There are 9 crystals that contain aluminium to choose from. We want one with a degree of spin polarisation near the Fermi level of 82.77 %, give or take 3.00 %. We calculate one candidate at a time with PBEsol in GPAW.

Below is the volume per atom of each candidate. These numbers are from earlier calculations.

\begin{tabular}{lrr}
\hline
candidate & structure & volume per atom (Å³) \\
\hline
AlFe & P2\_13 & 12.44 \\
AlFe2Mo & Heusler & 12.17 \\
Ce2AlRuO6 & P4/mmm & 11.14 \\
Mn4Al5Co & P4/mmm & 12.51 \\
AlCo2Cu & P4/mmm & 11.14 \\
MnAlCu2 & Heusler & 12.56 \\
AlCoAgRu & F-43m & 13.61 \\
Al2RuBiO6 & R3 & 10.49 \\
Al2CoPt & Heusler & 12.98 \\
\hline
\end{tabular}

Among crystals that contain aluminium, a larger volume per atom mostly goes with a lower degree of spin polarisation near the Fermi level. This is known from earlier results. It guided my choice.

For Al2RuBiO6, the first candidate, we get 92.30 %.

Since the result is too high, we look for a larger volume per atom. Ce2AlRuO6 has 11.14 Å³. Its result is 83.74 %.

It meets the target within the tolerance. The search needed two runs to find this crystal.